### Finding the pressure at which Si2SnO6 (C2) reaches a target effective electron mass

At which pressure does the effective electron mass of Si2SnO6 (C2) reach 0.464 mₑ, within 0.006 mₑ? I answer this with LDA calculations in GPAW. I can run calculations only at the following settings: 0, 4, 8 and 16 GPa.

I start at 0 GPa and obtain 0.547 mₑ. My first run used the setting at one end of the range, and its result came out too high. That leaves only settings on one side, so I ran 4 GPa next, which gives 0.504 mₑ. A linear estimate from the two latest runs gives about 7.7 GPa. The closest setting I can use is 8 GPa. It gives 0.462 mₑ. The value is close enough to 0.464 mₑ, so I end the search after three runs.